For WS2 (single layer), the electron affinity should reach 4.08 eV, give or take 0.02 eV. The setting varied is the strain along a shortest lattice vector under uniaxial stress, and each run uses PBE in VASP 6.6.1. Runs are available only at the following settings: 0, +1.5, +3 and +4.5 %.

At +1.5 %, the starting point, the result is 3.97 eV.

The result falls short of the target. A second run at +3 % is needed to see which way to go, and it gives 4.08 eV.

That is within the tolerance of the target, so the search ends after two runs in total.